Target: a minimum direct gap of 1.801 eV for AgGaS2 (I-42d), within 0.006 eV. Calculations with PBEsol in VASP 6.6.1 search over thickness of a film with (110) faces. The search is limited to runs at 4, 6, 8 and 10 Å.

Starting at 10 Å gives 1.710 eV. The first run sat at the edge of the settings and fell short. Only one side is left to try. 6 Å comes next and yields 1.817 eV.

The results at 6 Å and 10 Å bracket the target. At 8 Å, between them, the result is 1.801 eV. That is close enough to 1.801 eV, within tolerance, so no further run is made.